The aim of this search is to find which of 14 gallium-doped crystals has a maximum gap near the Fermi level of 0.465 eV, within 0.070 eV. The maximum gap near the Fermi level is calculated for one candidate at a time with r2SCAN in GPAW 26.7.0.

Earlier calculations give the following values of the change in volume per atom for the candidates.

```
candidate	crystal structure	defect	change in volume (%)
AlF3	R-3c	Ga-doped, cell of 32 atoms	1.183
SiGe5	C2/m	Ga-doped, cell of 24 atoms	0.173
GeC	P3m1	Ga-doped, cell of 30 atoms	0.475
C	Ia-3	Ga-doped, cell of 32 atoms	6.170
Si3Ge4Sn	P-43m	Ga-doped, cell of 32 atoms	-1.406
Si5Ge3	Cm	Ga-doped, cell of 32 atoms	0.439
CdAs2	I4_122	Ga-doped, cell of 24 atoms	-0.683
Ru4Si3Ge	R3	Ga-doped, cell of 32 atoms	-0.116
HfSiC2	R3m	Ga-doped, cell of 28 atoms	1.266
Si3Ge	P-4m2	Ga-doped, cell of 32 atoms	0.531
Si7Ge	Pm	Ga-doped, cell of 32 atoms	0.078
Si13Ge3	Cm	Ga-doped, cell of 32 atoms	0.485
Si3Sn	P-4m2	Ga-doped, cell of 32 atoms	-1.364
Si2GeSn	R3m	Ga-doped, cell of 28 atoms	-1.716
```

The choice among the candidates draws on earlier results for gallium-doped crystals, in which those with a larger change in volume per atom mostly also have a larger maximum gap near the Fermi level.

1. The search started from Ga-doped Si3Sn, for which the calculated maximum gap near the Fermi level is 0.348 eV.
2. As the value is too low, the search moved to a larger change in volume per atom, taking Ga-doped Ru4Si3Ge (-0.116 %). The outcome was 0.234 eV.
3. For Ga-doped Ru4Si3Ge, the rule of thumb did not hold: the result moved away from the target. Evidently more than the change in volume per atom is involved, and the search proceeds. Because the result is too low, a candidate with a larger change in volume per atom followed, namely Ga-doped Si7Ge with 0.078 %. The calculated value is 0.334 eV.
4. Since the value falls short of the target, the next candidate was chosen with a larger change in volume per atom. This is Ga-doped SiGe5, at 0.173 %, and the result was 0.305 eV.
5. Contrary to the guiding tendency, Ga-doped SiGe5 led away from the target, which suggests that factors other than change in volume per atom play a part. Further candidates are examined below. Since the value falls short of the target, the next candidate was chosen with a larger change in volume per atom. This is Ga-doped Si5Ge3, at 0.439 %, and the result was 0.320 eV.
6. Because the result is too low, a candidate with a larger change in volume per atom followed, namely Ga-doped Si3Ge with 0.531 %. The calculated value is 0.496 eV.

As this agrees with the target of 0.465 eV, the crystal in question is the one sought, found after six runs.